Which of these 16 crystals that contain carbon has a band gap of 1.9 eV, within 0.1 eV? The band gap is calculated with rVV10 in the unnamed plane-wave code, one candidate at a time.

Here is the mean nearest-neighbour distance for each candidate, taken from earlier calculations.

| candidate | structure | mean nearest-neighbour distance (Å) |
|---|---|---|
| AgCNO | P2_1/m | 1.432 |
| SnH22C16Br6N2F2 | P-1 | 1.336 |
| H4C9SN2 | C2/m | 1.253 |
| Ge2Te5SeC | P3m1 | 2.794 |
| ZrSi3Ge2C2 | P3m1 | 2.136 |
| SiH22C16Br6N2F2 | P-1 | 1.316 |
| SnH9C3I | P2_1/m | 1.297 |
| TeH6C8 | P2_1 | 1.233 |
| H5C7 | P2_1 | 1.144 |
| Se2C | Pnma | 1.716 |
| ScC | rock salt | 2.350 |
| H5C9SClO | P-1 | 1.276 |
| Zr2Si4C5 | R-3m | 2.013 |
| SeC2S2N2 | Pnma | 1.479 |
| Si4Ge2PbC3 | P3m1 | 2.124 |
| Ti2Se2C | I4/mmm | 2.313 |

For crystals that contain carbon, earlier results point to a rule: a larger mean nearest-neighbour distance usually means a smaller band gap. That guides the choice of candidates.

Starting with SnH9C3I, we get 3.5 eV. Since that is too high, we pick Si4Ge2PbC3, whose mean nearest-neighbour distance is larger at 2.124 Å. Its result is 0.0 eV. A straight line through the last two results puts the target at a mean nearest-neighbour distance of about 1.675 Å. Of the crystals left, Se2C comes nearest (1.716 Å) and gives 1.7 eV. Drawing a straight line through the last two points, the target should sit near a mean nearest-neighbour distance of 1.668 Å. SeC2S2N2 is nearest among those left, with 1.479 Å, and comes out at 1.8 eV. This is the crystal the search was after, found after four runs.